The pressure is sought at which ZnSe (zinc blende) has a maximum zone-centre phonon frequency without LO shift of 223.70 cm⁻¹, to within 0.70 cm⁻¹. The maximum zone-centre phonon frequency without LO shift is calculated with PBEsol using VASP. Runs can be performed at 0, 1, 2 and 3 GPa, and at no other setting.

The first run, at 0 GPa, gives 209.72 cm⁻¹. The first run used the extreme setting at one end of the available range, and its value was already too low. Only settings on one side of it could therefore raise the value, and the next run used 1 GPa, which gave 215.46 cm⁻¹. A linear estimate based on the last two runs points to about 2.4 GPa, and the nearest available setting, 2 GPa, yields 218.35 cm⁻¹. A straight line through the last two runs reaches the target at about 3.9 GPa. The nearest available setting is 3 GPa, which gives 223.25 cm⁻¹. The deviation from the target is within the tolerance. The search therefore ends.

All runs are collected in the following table in the order of execution.

| pressure (GPa) | max. phonon at Γ, no LO shift (cm⁻¹) |
|---|---|
| 0 | 209.72 |
| 1 | 215.46 |
| 2 | 218.35 |
| 3 | 223.25 |